Determination of the share of Al replaced by Ga that sets the density of AlAs (zinc blende)

This section determines the share of Al replaced by Ga for which AlAs (zinc blende) has a density of 3.950 g/cm³, with a tolerance of 0.070 g/cm³. The calculations were done with GPAW at the PBE level. Runs are limited to 0, 25, 50, 75 and 100 %.

At 50 %, the calculated value is 4.304 g/cm³.

Too high. With a single point the direction is undetermined, so 100 % is tried next and gives 5.010 g/cm³.

The linear estimate is 25 %. The next run is therefore at 25 %, and it gives 3.947 g/cm³.

This meets the target of 3.950 g/cm³ within the tolerance, and the search stops here.